The aim is to find the strain along [001] under uniaxial stress at which GaInTeSe (P2/m) has a uniaxial stress of 0.656 GPa to within 0.080 GPa. Each run is a PET-MAD-S 1.6 calculation in UPET. The accessible settings are limited to -1.6, -0.8, +0.8 and +1.6 %.

The search begins at -0.8 %, with a result of -0.400 GPa. Because more stretching needs more tensile stress, a value that is too low points to +0.8 % as the next setting. That run gives 0.358 GPa. A straight line through the two latest results crosses the target at roughly +1.43 %. With +1.6 % as the nearest available setting, the run gives 0.695 GPa. With the result this close to 0.656 GPa, within the tolerance, no further runs are needed. The search took three runs.